Goal: the biaxial strain in the (0001) plane at which the mean nearest-neighbour distance of ScCu3Se3 (R-3) reaches 2.4423 Å, within 0.0010 Å. Calculations use PET-OMAD-S in UPET. Calculations can be done for -1.5, 0, +1.5 and +3 % and for no other settings.

Run 1, at 0 %: 2.4320 Å.

The value so far is too low. It is known that stretching a crystal usually moves its atoms apart. So the next setting is +3 %. It gives 2.4508 Å.

By a straight line through the last two results, the target lies near +1.6 %. +1.5 % is the closest setting available. It yields 2.4417 Å.

The value is within the tolerance. The target was 2.4423 Å. Runs made: three runs.